At which strain along [100] under uniaxial stress does the uniaxial stress of Zn6TeS5 (Cm) come to 1.7 GPa, within 0.2 GPa? This is answered with calculations using PET-OMAD-S in UPET 0.3.1. At settings other than -2, -1, +1 and +2 %, no runs could be done.

The first run, at -1 %, gives -0.8 GPa. Up to this point the value was too low. It is known that more stretching needs more tensile stress, so the search moved to +2 % and obtained 1.7 GPa. This is within the tolerance, so the search ended after two runs.